Using PBEsol in SIESTA, I looked for the share of Au replaced by Pd at which the mean nearest-neighbour distance of Au (fcc) equals 2.7730 Å to within 0.0070 Å. Only the following settings could be computed: 0, 12.5, 62.5, 75 and 100 %.

I started at 12.5 % and got 2.8799 Å.
The value is above the target. With only one point I cannot yet tell the direction, so my second run is at 0 %, giving 2.9007 Å.
A straight line through the last two runs reaches the target at about 77 %. The nearest setting available is 75 %, and it gives 2.7747 Å.
This is within the tolerance, so the search is over.